Matching a target Young's modulus within crystals that contain zinc

I want to find which of 10 crystals that contain zinc has a Young's modulus of 52.59 GPa, within 2.00 GPa. I calculate the Young's modulus one candidate at a time with PBE+D3(BJ) in SIESTA.

For reference, here is the volume per atom of every candidate from earlier calculations.

| candidate | volume per atom (Å³) |
|---|---|
| MgZnCdHgTe4 (I-4) | 33.02 |
| CaZn3O4 (P-43m) | 13.21 |
| ZnHgS2 (P3m1) | 22.80 |
| MgZn3Cd2O6 (C2) | 13.47 |
| MgZn3Se4 (Pmm2) | 24.15 |
| ZnSe (P6_222) | 20.26 |
| MgZnO2 (R-3m) | 9.67 |
| MgZn3Te2S2 (P3m1) | 25.10 |
| CdZnS2 (P3m1) | 22.46 |
| ZnSe (wurtzite) | 23.30 |

Earlier results for crystals that contain zinc show that those with a larger volume per atom mostly have a lower Young's modulus. I use this to guide the choice.

The first candidate is CdZnS2, and its Young's modulus comes out as 62.74 GPa.

Too high, so I move to a larger volume per atom and pick MgZn3Se4 (24.15 Å³). The result is 56.90 GPa.

The last two results define a straight line that reaches the target at a volume per atom of about 25.40 Å³. Of the candidates not yet calculated, MgZn3Te2S2 (25.10 Å³) is closest, and its result is 52.21 GPa.

That matches the target of 52.59 GPa, so the search ends here after three runs.